# A worked example: biaxial strain in the (001) plane and the density of NbCoRuMo (Pmmm)

Our question: at what biaxial strain in the (001) plane does the density of NbCoRuMo (Pmmm) reach 9.965 g/cm³, within 0.010 g/cm³? We answer it with PBE calculations in VASP 6.6.1. Our choice is limited to -2.4, -1.2, 0, +1.2 and +2.4 %. Any other setting is outside what we can compute.

We start at 0 %. The result is 10.028 g/cm³. We are too high at the moment. Recall that stretching a crystal usually lowers its density. This points us to +2.4 %, which gives 9.925 g/cm³. From a straight line through the last two results, we expect the target near +1.5 %. The nearest setting on offer is +1.2 %. There we get 9.965 g/cm³. This is within the tolerance, and the search ends. In total we made three runs.